For ZrNbO4 (P-4m2), the biaxial strain in the (001) plane is varied until the strain normal to the plane is -0.631 % within 0.100 %. All runs use PBEsol in VASP. Calculations can be run at -2.4, -1.2, +1.2 and +2.4 % only.

The first run, at +2.4 %, gives -1.109 %.

The current value is too low. It is known that a crystal that is stretched in a plane usually gets thinner across it. The next setting is therefore -1.2 %, giving 0.651 %.

A straight line through the last two runs reaches the target at about +1.4 %. The nearest available setting, +1.2 %, gives -0.586 %.

This meets the target within the tolerance. The search ends after three runs.